Matching a target change in volume per atom among point defects in crystals that contain arsenic

To find which of 10 point defects in crystals that contain arsenic came to a change in volume per atom of 1.28 %, within 0.09 %, candidates were calculated singly in tblite 0.8.0 with GFN1-xTB.

Values of distance to the site's neighbours from earlier calculations were available for all candidates and are given below.

| candidate | crystal structure | defect | mean distance to neighbours (Å) |
|---|---|---|---|
| Al2GaAs3 | Imm2 | Cd-doped, cell of 30 atoms | 2.6842 |
| Al2Ga2As3P | P3m1 | 8.33% Te | 2.6614 |
| Al5GaAs2P4 | P3m1 | 20% Zn | 2.5467 |
| AlGa4As5 | I-4 | S-doped, cell of 30 atoms | 2.5200 |
| Al2Ga4As3P3 | Cm | C-doped, cell of 36 atoms | 2.1319 |
| AlGa3As3P | Cm | 8.33% Ge | 2.5967 |
| Al2GaAs2P | P3m1 | S-doped, cell of 24 atoms | 2.3917 |
| GaAl3As4 | Pm | 16.7% Ge | 2.6089 |
| Ga3AlAs4 | Cm | Pb-doped, cell of 32 atoms | 2.7952 |
| Al2Ga3As5 | Imm2 | Zn-doped, cell of 30 atoms | 2.5419 |

Earlier results for point defects in crystals that contain arsenic showed that those with a larger distance to the site's neighbours mostly had a larger change in volume per atom, and this guided the choice of candidates.

For the first candidate, Al5GaAs2P4 with 20% Zn, the result was 2.37 %. To bring the value down, S-doped Al2GaAs2P was calculated next, its distance to the site's neighbours being 2.3917 Å and thus smaller. The result was 1.41 %. A candidate with a smaller distance to the site's neighbours was needed because the result was too high. C-doped Al2Ga4As3P3, with 2.1319 Å, gave −2.90 %. After three runs, the search ended without a match. The results so far and the rule that guided the search placed the distance to the site's neighbours of the wanted crystal between 2.1319 Å and 2.3917 Å, but none of the untried candidates fell in that range. The closest result was that of S-doped Al2GaAs2P, at 1.41 %.